Goal: a mean nearest-neighbour distance of 2.7570 Å for CaMg2BiP (P3m1), within 0.0010 Å, by choice of biaxial strain in the (11-20) plane. The runs are done with PBEsol in VASP 6.6.1. Only the settings 0, +1.2, +2.4 and +3.6 % are available for runs.

At 0 %, the first calculation yields 2.7541 Å.

The value so far is too low. Since stretching a crystal usually moves its atoms apart, the next run uses +2.4 %. It gives 2.7679 Å.

The results at 0 % and +2.4 % lie on either side of the target. The run at +1.2 %, between them, yields 2.7610 Å.

The search ends without a setting inside the tolerance. The results for 0 % and +1.2 %, which are neighbours, enclose the target of 2.7570 Å. Of these, 0 % comes closest with 2.7541 Å. Drawing a straight line between them gives about +0.5 % for the target.